Crystals that contain titanium: screening by formation energy

Candidates are 12 crystals that contain titanium. Want formation energy at -0.547 eV/atom, within 0.100 eV/atom. LDA in CP2K 2026.2, one at a time.

Earlier calculations give the mean nearest-neighbour distance of each candidate. They are listed below.

```
candidate,mean nearest-neighbour distance (Å)
Ti4AlInN2 (P-6m2),2.254
ZrTiGe2O8 (Immm),1.910
Ti2Si3Sn2C3 (R3m),2.069
ZrTiC2 (R-3m),2.203
TiO2 (P3_121),1.792
TiSi2 (Cmcm),2.464
Ti2N (rutile),2.042
Ti2InAg (P4mm),2.782
Ti2MnCr (Heusler),2.538
ZrTi2N3 (C2/c),2.103
TiGa (P4/mmm),2.747
TiSn2Se2S4 (Cm),2.493
```

We pick using a trend seen before in crystals that contain titanium. Those with a larger mean nearest-neighbour distance mostly have a higher formation energy. The trend is not assumed beyond crystals that contain titanium.

Started with ZrTiC2. Got -0.879 eV/atom.

Too low a result points to a larger mean nearest-neighbour distance, and Ti4AlInN2, at 2.254 Å, is calculated next, yielding -1.434 eV/atom.

Ti4AlInN2 moved away from the target, against the rule of thumb. So mean nearest-neighbour distance is not all that counts. Search continues. Under target, so larger mean nearest-neighbour distance next. Candidate Ti2MnCr, mean nearest-neighbour distance 2.538 Å. Result: -0.088 eV/atom.

From the last two results, a straight line points to a mean nearest-neighbour distance of about 2.441 Å. Ran TiSi2 (2.464 Å): -0.642 eV/atom.

This crystal is the one we wanted. Search done after four runs.